For Al3InO6 (R3), the biaxial strain in the (0001) plane is sought at which the strain normal to the plane equals 1.261 % within 0.100 %. The search uses MACE-MPA-0 as implemented in MACE 0.3.16. The available runs are restricted to -2, -1, +1 and +2 %.

Starting at +2 % yields −1.196 %. It is known that a crystal that is stretched in a plane usually gets thinner across it. With the present value too low, the search therefore moves to +1 %, which returns −0.611 %. Fitting a straight line to the last two results puts the target at roughly −2.2 %. The closest setting that can be used is −2 %, and it gives 1.283 %. This falls within tolerance, so the search is complete after three runs.